# The band gap of ZrTi3O8 (P2/m) as a function of biaxial strain in the (010) plane: locating a target value

We look for the biaxial strain in the (010) plane that brings the band gap of ZrTi3O8 (P2/m) to 2.400 eV, allowing a tolerance of 0.006 eV. The calculations use PBEsol+U in VASP 6.6.1. The crystal structures had been relaxed beforehand with a different method, r2SCAN. Calculations are available only at -3, -2, -1 and 0 %, so the answer has to be one of these settings.

The search opens with a run at 0 %, which gives 2.276 eV.

Starting from the end of the range gave a value that was too low. That leaves settings on one side only. With -2 % the result is 2.352 eV.

From a straight line through the two latest points, the target should lie at roughly -3.3 %. A run at -3 %, the nearest setting to this, yields 2.398 eV.

This lies within the tolerance, so 2.400 eV counts as reached after three runs in total.

The runs described above are listed below in the order in which they were carried out.

| strain (%) | band gap (eV) |
|---|---|
| 0 | 2.276 |
| -2 | 2.352 |
| -3 | 2.398 |